The aim is to find the biaxial strain in the (001) plane at which ScIn3Cu4O8 (C2/m) has a volume per atom of 14.14 Å³, to within 0.02 Å³. I use PBE in GPAW 26.7.0. The settings I can compute are limited to -1.6, -0.8, 0, +0.8 and +1.6 %.

I start at 0 % and obtain 13.94 Å³.

My current result is too low, and stretching a crystal usually gives it more volume. I therefore chose +1.6 % and obtained 14.14 Å³. That is within the tolerance, so the search ends here.